Which of 12 crystals that contain neodymium has a density of states near the Fermi level of 3.475 states/eV per atom, within 0.060 states/eV per atom? The density of states near the Fermi level is calculated for one candidate at a time, with PBE in VASP 6.6.1. Candidates and their known mean atomic mass:

```
candidate         structure  mean atomic mass (u)
NdCoB2               Pmn2_1                  56.2
NaNdZr2O6             Fm-3m                  44.6
Nd3Tl            Cu3Au type                 159.3
NdGaGe                P-6m2                  95.5
NdNi2Ge2             I4/mmm                  81.4
Nd2VCrO6             P4/mmm                  48.7
NdSiGe                 Imma                  81.7
NdTiSO2              P4/mmm                  51.2
Nd2TiAlO6            P4/mmm                  45.9
NdS               rock salt                  88.2
NdGa                   Cmcm                 107.0
NdNiO3     cubic perovskite                  50.2
```

The search relies on earlier results for crystals that contain neodymium. In these, the density of states near the Fermi level is mostly higher where the mean atomic mass is higher. The first candidate is NdS. Its density of states near the Fermi level comes out as 1.842 states/eV per atom. Too low. So the next pick has a higher mean atomic mass. Nd3Tl, with 159.3 u, gives 3.458 states/eV per atom. This crystal fits. The search is complete after two runs.